The strain along [0001] under uniaxial stress is sought at which the volume per atom of CdHgSeS (R3m) comes to 26.801 Å³, to within 0.007 Å³. Runs use PBEsol with VASP 6.6.1. The answer is limited to the computed settings, which are -1.5, -1, -0.5 and 0 %.

The first run, at 0 %, gives 26.850 Å³. The last result is too high. As stretching a crystal usually gives it more volume, the next candidate is −1 %, whose run gives 26.750 Å³. A linear estimate through the last two points gives about −0.49 %, so the next run is at −0.5 %. It yields 26.799 Å³. With this run the target of 26.801 Å³ is reached within the tolerance, after three runs in all.

The table that follows lists each run described above, in order.

```
strain (%),volume per atom (Å³)
0,26.850
-1,26.750
-0.5,26.799
```